**Screening crystals that contain germanium by volume per atom**

Using PBE+U in VASP, we search 13 crystals that contain germanium for one with a volume per atom of 16.01 Å³, allowing a deviation of 0.30 Å³. Candidates are calculated one at a time. Before the search begins, the mean atomic mass is known for every candidate. The table lists these values.

| candidate | mean atomic mass (u) |
|---|---|
| CrAgGe2O6 (C2/c) | 40.11 |
| RbCoGe3O8 (C2) | 37.71 |
| CsNiGeO4 (P6_3) | 46.89 |
| Gd3Pt4Ge4 (I-43m) | 140.24 |
| BaFe2Ge2O8 (P-3c1) | 40.17 |
| GdMn2GeC (Cmcm) | 70.35 |
| Eu2Zn15Ge2 (R-3m) | 75.26 |
| MnNi4GeO8 (F-43m) | 35.02 |
| Mn2Ge2O7 (C2/m) | 33.38 |
| MnNi3Ge2O8 (Pmc2_1) | 36.02 |
| NaMnGeO4 (Cmcm) | 30.65 |
| CoCuGeO4 (Imma) | 37.02 |
| MnAgGe2O6 (P2) | 40.41 |

We can narrow the search with a trend seen in earlier results for crystals that contain germanium: those with a higher mean atomic mass mostly also have a larger volume per atom.

For CsNiGeO4, the first candidate, the calculated volume per atom is 18.07 Å³.

Too high. The next choice is NaMnGeO4, with a lower mean atomic mass of 30.65 u, and it yields 11.97 Å³.

From a linear estimate, a mean atomic mass of about 41.41 u should hit the target. Of the remaining crystals, MnAgGe2O6 is closest at 40.41 u, and its result is 16.18 Å³.

With a result this close to 16.01 Å³, this crystal is the answer, found after three runs.